Tuning the minimum direct gap of K2SeBr6 (Fm-3m) by pressure

At which pressure does the minimum direct gap of K2SeBr6 (Fm-3m) come to 1.84 eV? The tolerance is 0.01 eV. Runs are done with PBE+D3 in VASP 6.6.1. The choice is limited to 0, 1, 2 and 3 GPa. Runs at other settings are not possible.

Starting point: 0 GPa. Result: 1.92 eV. Run one was at an extreme setting. The value was above the target. Only one direction is left to search. 2 GPa was tried next. Result: 1.83 eV. The target was 1.84 eV. This result is within the tolerance. No further runs are needed. By interpolation, the setting for exactly 1.84 eV is about 1.78 GPa.